### Which strain along [010] under uniaxial stress gives CoNi3Si8 (Cmmm) the volume per atom we want

I ran r2SCAN in the unnamed code to find the strain along [010] under uniaxial stress at which CoNi3Si8 (Cmmm) reaches a volume per atom of 12.799 Å³. The tolerance was 0.006 Å³. At the moment the only settings I can compute are -0.8, 0, +0.8 and +1.6 %.

At -0.8 %, the first result is 12.730 Å³. Right now the value is too low. Since stretching a crystal usually gives it more volume, I moved to +0.8 %. The value there is 12.782 Å³.

A linear estimate through the last two runs points to about +1.32 %. +1.6 % is the nearest setting available, and it gives 12.811 Å³. So there is no setting that works. 12.799 Å³ lies between what +0.8 % and +1.6 % give, and they are adjacent. Both results are outside the tolerance. Of the two, +1.6 % is closer at 12.811 Å³. A straight-line estimate gives about +1.27 % for the target.